Using LDA in CP2K 2026.2, we calculate the Debye temperature of 9 crystals that contain silicon, one at a time, until we find one at 655 K within 10 K.

Here is the mean atomic mass of each candidate, known before the search begins.

```
candidate,structure,mean atomic mass (u)
Si5GeSn2,P-42m,56
Si2Ge2SnC,Imm2,55
Si3Sn,Cmcm,51
SiSnC2,P3m1,43
Si5Sn,I-4m2,43
Si5C3,P-43m,22
Si7Sn,P-43m,39
Si2Ge3Pb,Imm2,80
Si3SnC2,P321,38
```

Earlier results for crystals that contain silicon show that those with a higher mean atomic mass mostly have a lower Debye temperature. We use this to guide the choice among the candidates. Starting with Si2Ge3Pb, we find a Debye temperature of 335 K. Too low. The next candidate should have a lower mean atomic mass, so we pick Si3Sn, with 51 u, and get 437 K. The result is below the target. We therefore move to a lower mean atomic mass and try Si3SnC2 (38 u), which gives 653 K. This is the crystal we were looking for.